Target: a volume per atom of 12.10 Å³ for MgZn2GaInO6 (Pm), within 0.01 Å³. Calculations with PBEsol in VASP search over biaxial strain in the (001) plane. Only the settings 0, +0.5, +1 and +1.5 % are available for runs.

The search starts at 0 % and gets 11.89 Å³. It is known that stretching a crystal usually gives it more volume. With the current value too low, the next setting is +1 %, giving 12.03 Å³.

On a straight line through the last two points, the target lies at about +1.50 %. A run at the nearest setting, +1.5 %, gives 12.10 Å³. This is within tolerance of the target, 12.10 Å³, and the search ends after three runs.